Looking for the share of In replaced by Sc that gives LaInO3 (Pnma) a density of 6.50 g/cm³ (within 0.06 g/cm³). Using MACE-MPA-0+D3(BJ) in MACE 0.3.16. Settings are limited to 0, 25, 50, 75 and 100 %. Other values cannot be run.

First calculation at 25 % gives 6.78 g/cm³.

Value too high so far. Direction unknown, so tried 0 %. Got 7.09 g/cm³.

From a straight line through the last two results: about 48 %. Nearest setting, 50 %, gives 6.47 g/cm³.

This meets the target of 6.50 g/cm³. Done after three runs.

Here are the runs in the order they were done.

| share replaced (%) | density (g/cm³) |
|---|---|
| 25 | 6.78 |
| 0 | 7.09 |
| 50 | 6.47 |